For Ti3AlN (Pm-3m), the pressure is sought that yields a volume per atom of 13.65 Å³, with a tolerance of 0.02 Å³. Answers are obtained from PBEsol calculations carried out with VASP. The set of settings at which runs were possible comprises 0, 1.5, 3 and 6 GPa and no others.

The first run, at 3 GPa, gives 13.43 Å³. The value obtained so far is too low. Since pressure lowers the volume per atom, the next run used 1.5 GPa, which gave 13.54 Å³. A straight line through the last two runs reaches the target at approximately 0.0 GPa. The nearest available setting, 0 GPa, gives 13.65 Å³. With this result inside the tolerance, the search is complete after three runs in total.